Which biaxial strain in the (0001) plane gives the wanted minimum direct gap for BN (P6_3/mmc)

Question: at which biaxial strain in the (0001) plane does the minimum direct gap of BN (P6_3/mmc) come to 5.37 eV, within 0.02 eV? I answer it with r2SCAN+rVV10 calculations in VASP. I can only run the calculation at -2.4, -1.2, 0, +1.2 and +2.4 %.

I begin with 0 % and get 5.17 eV. The result is too low. With only one point I do not know which way to move, so I run +2.4 %: 4.98 eV. The last two points, joined by a straight line, put the target near -2.5 %. Closest available: -2.4 %. It gives 5.37 eV. That meets the target of 5.37 eV, and I end the search.

For reference, I list the runs above in chronological order.

| strain (%) | minimum direct gap (eV) |
|---|---|
| 0 | 5.17 |
| 2.4 | 4.98 |
| -2.4 | 5.37 |